Among 13 films with (100) faces, we search for one with an ionisation energy of 8.17 eV within 0.20 eV, calculating each candidate separately with HSE06 in VASP.

Here are the candidates together with their band gap, taken from earlier calculations.

```
candidate        crystal structure    film  band gap (eV)
Mg2AlAgS4(100)               I-42m  14.2 Å           2.52
Ba2HfSe4(100)               I4/mmm  12.8 Å           1.40
Mg2InCuS4(100)               I-42m  14.0 Å           2.30
SrAlGaS4(100)               P4/nbm  11.0 Å           3.97
Ga2In3P5(100)                I-4m2   6.0 Å           1.06
Ba2MgAs2(100)               Cmc2_1   9.1 Å           1.04
ZnCd4Te4Se(100)              I-4m2   9.0 Å           2.13
HfO2(100)                   P2_1/c  15.1 Å           5.30
TaNO(100)                   P2_1/c   4.9 Å           2.16
Sr3SiO(100)                   Pnma  14.1 Å           0.42
Ga2O3(100)                    Pbcn   3.7 Å           3.51
Cu2SiS3(100)                Cmc2_1  16.2 Å           2.72
Zn3Hg2Se5(100)                Imm2   8.2 Å           2.07
```

Here we rely on earlier results for films with (100) faces, in which a larger band gap mostly goes together with a higher ionisation energy. A first calculation on Zn3Hg2Se5(100) returns 6.15 eV. Too low, then. Next is Ga2O3(100), whose band gap of 3.51 eV is larger, and it yields 7.58 eV. Drawing a straight line through the last two points suggests a band gap of roughly 4.10 eV. We take SrAlGaS4(100), with 3.97 eV, and obtain 7.13 eV. Contrary to expectation, SrAlGaS4(100) takes us further from the target, a sign that band gap is not all that counts. We continue searching. To bring the value up, the next candidate has a larger band gap: HfO2(100) (5.30 eV). It returns 8.29 eV. This is the crystal we were looking for, so the search ends.